At what biaxial strain in the (0001) plane does Zn3CdSeS3 (P3m1) have a density of 4.44 g/cm³, within 0.01 g/cm³? PBEsol runs in VASP are used to find out. Runs are possible only at 0, +1.5, +3 and +4.5 %.

The first run, at 0 %, gives 4.70 g/cm³. Because stretching a crystal usually lowers its density, a value that is too high calls for a move toward +3 %. There the result is 4.52 g/cm³. Drawing a straight line through the last two results puts the target at about +4.3 %. The run at +4.5 %, the nearest setting, gives 4.44 g/cm³. With 4.44 g/cm³, the run at +4.5 % meets the target. This took three runs in all.